The task is to determine the biaxial strain in the (001) plane that brings the mean nearest-neighbour distance of AlGaInP3 (Imm2) to 2.440 Å within 0.001 Å. All runs use MACE-MPA-0 in MACE 0.3.16. The accessible settings are limited to -2, -1, 0, +1 and +2 %.

The first run, at −1 %, gives 2.418 Å. Value so far: too low. Known behaviour: stretching a crystal usually moves its atoms apart. Next setting: 0 %, result 2.426 Å.

A straight line through the last two runs reaches the target at about +1.7 %. The nearest available setting is +2 %, which gives 2.440 Å. The result meets the target of 2.440 Å within tolerance. The search ends after three runs.